## Search for the biaxial strain in the (001) plane at which Sc5AlInN7 (Cm) reaches a target minimum direct gap

The minimum direct gap of Sc5AlInN7 (Cm) is to reach 0.946 eV, within 0.009 eV, by choice of the biaxial strain in the (001) plane. Runs use PBEsol in VASP. The settings open to calculation are -2.4, -1.6, -0.8 and 0 %, and no others.

The first run, at 0 %, gives 1.060 eV. The result of the first run, made at an end of the range, is too high. Only settings on one side are left, and -1.6 % comes next, giving 0.949 eV. The result is within the tolerance, and the search stops.